Here's the question: at which pressure does the density of CsAuF4 (Immm) reach 6.5 g/cm³, to within 0.1 g/cm³? We answer it with PBEsol calculations in the unnamed code. The runs available to us cover -1, 0, 0.9, 2.1, 4.5, 9, 22.5 and 30 GPa, and nothing in between.

At 0.9 GPa, the first calculation comes out at 6.2 g/cm³.
We are too low at this point. The physics helps here: pressure raises the density. So we move to 4.5 GPa, and that gives 6.9 g/cm³.
Drawing a straight line through these two points, the target falls at roughly 2.44 GPa. We go to 2.1 GPa, the closest setting we can use, and get 6.5 g/cm³.
Here the result is inside the tolerance, and the search is done after three runs.